The aim was to find, among 10 crystals of two elements, one whose Fermi velocity is 8.4 ×10⁵ m/s to within 0.2 ×10⁵ m/s. I used PBE in Quantum ESPRESSO and calculated one candidate at a time. I had relaxed the crystal structures with PBE+D3(BJ) before these calculations. I already had the mean atomic mass for each candidate, as given below.

| candidate | structure | mean atomic mass (u) |
|---|---|---|
| GeC | rock salt | 42.3 |
| VSe2 | CdI2 type | 69.6 |
| YCl | R-3m | 62.2 |
| TaS2 | CdI2 type | 81.7 |
| TiSe2 | CdI2 type | 68.6 |
| AuSe | rock salt | 138.0 |
| AuSe | C2/m | 138.0 |
| AuSe | NiAs type | 138.0 |
| InSe | rock salt | 96.9 |
| VS2 | CdI2 type | 38.4 |

I relied on a trend seen in earlier results for crystals of two elements: where the mean atomic mass is higher, the Fermi velocity is mostly higher as well.

I started with GeC, which gives 6.8 ×10⁵ m/s. That is too low, so I turned next to a crystal with a higher mean atomic mass: YCl, whose mean atomic mass is 62.2 u. It gives 0.9 ×10⁵ m/s. Against the rule of thumb, YCl took the result further from the target. The mean atomic mass alone does not decide the outcome, and the search goes on. Since the result is too low, the next candidate has a higher mean atomic mass. I chose AuSe (rock salt) (138.0 u), which gives 10.8 ×10⁵ m/s. That is too high, so I turned next to a crystal with a lower mean atomic mass: InSe, whose mean atomic mass is 96.9 u. It gives 8.5 ×10⁵ m/s. This crystal meets the target of 8.4 ×10⁵ m/s, and I ended the search here.